The question is which of 12 crystals that contain zinc has a Young's modulus of 109.1 GPa, within 5.0 GPa. The Young's modulus is calculated for one candidate at a time with SevenNet-l3i5 in SevenNet.

From earlier calculations, formation energy is available for every candidate and is given in the table below.

| candidate | structure | formation energy (eV/atom) |
|---|---|---|
| CaZn2O3 | C2 | −1.87 |
| K2MgZnF6 | Fm-3m | −2.97 |
| Na6ZnAl2 | C2/m | 0.08 |
| ZnO | rock salt | −1.30 |
| Zn2Cd3Te5 | R3m | −0.46 |
| LiZnAs | half-Heusler | −0.53 |
| Zn6Al3GaO12 | Cm | −1.95 |
| Na6ZnAlSn | C2/m | −0.05 |
| MgZn3Ge4O12 | C2 | −1.70 |
| Zn4SiSnO8 | F-43m | −1.64 |
| Zn4TeSeS2 | P-4m2 | −0.67 |
| Ca2ZnGe | Fmmm | −0.45 |

Previous results on crystals that contain zinc were used as a guide. For these, a higher formation energy has mostly been accompanied by a lower Young's modulus.

Zn6Al3GaO12 was calculated first and gives 134.1 GPa. This is too high, so a crystal with a higher formation energy is taken next: Zn4SiSnO8, with a formation energy of −1.64 eV/atom. It gives 107.5 GPa. This crystal is thus the one that was sought, found after two runs.